Screening of crystals of space group P2_1/c for a chosen effective hole mass

Which of 11 crystals of space group P2_1/c comes to an effective hole mass of 0.869 mₑ, within 0.060 mₑ? Calculations with PBE in GPAW, made one candidate at a time, answer this.

The band gap of each candidate is known from earlier calculations and is listed in the following table.

```
candidate   band gap (eV)
WSe3                 0.56
Ge2O3                1.80
Rb2BaSrBr6           4.40
SiPSe3               1.32
GePSe3               1.39
SrBeS4               0.86
CaBHO3               4.98
HfSiO4               3.08
HfSnO4               2.40
BaMgTe4              1.03
SnPSe3               1.27
```

For crystals of space group P2_1/c, earlier results indicate that the effective hole mass is mostly larger where the band gap is larger. I chose the candidates accordingly.

1. I began with WSe3, which gave 0.699 mₑ.
2. To bring the value up, I chose SrBeS4, whose band gap is larger at 0.86 eV. Its result was 0.859 mₑ.

This crystal is the one that was sought, and the search ended after two runs.